The task is to find the biaxial strain in the (110) plane at which CdZnS2 (P-4m2) has a density of 4.61 g/cm³, within 0.01 g/cm³. I use Stillinger-Weber calculations in LAMMPS for it. Keep in mind that the setup allows -1.6, -0.8, 0, +0.8 and +1.6 % and nothing else.

I start at +1.6 % and get 4.46 g/cm³. So far the value comes out too low. I choose +0.8 % next because stretching a crystal usually lowers its density, and it gives 4.50 g/cm³.

A straight line through the last two results points to about -1.40 %. I run -1.6 %, the closest setting available, and it gives 4.61 g/cm³. That result is close enough to 4.61 g/cm³, and the search ends after three runs.